The task is to find, among 10 crystals of four elements, one with an effective electron mass of 0.482 mₑ within 0.030 mₑ. Candidates are calculated one by one with r2SCAN in the unnamed plane-wave code. The band gap of each candidate is known from earlier calculations and is listed below.

```
candidate           band gap (eV)
Ba2ZrTiO6 (Pmm2)            2.827
RbScSeO (Pmm2)              0.954
Mg2SiSnO6 (R3)              4.395
Al3GaIn2N6 (P31m)           1.962
Al2Au2SeS3 (C2)             2.240
Li2PNO2 (Cmc2_1)            6.531
TaNbP2O10 (P4mm)            3.707
Ga3In2AsN4 (P1)             0.588
AlAgHg2Te4 (I-42m)          0.508
Si4GeSnO12 (C222)           4.341
```

Earlier results for crystals of four elements show that those with a larger band gap mostly have a larger effective electron mass. This guides the choice among the candidates. Starting with TaNbP2O10, the result is 1.649 mₑ. Too high, so the search moves to a smaller band gap. The choice is Ga3In2AsN4, with 0.588 eV, which gives 0.066 mₑ. A straight line through the two latest results gives about 1.408 eV for the band gap. The nearest candidate left, RbScSeO at 0.954 eV, gives 0.481 mₑ. This is the crystal that was looked for, and the search stops here.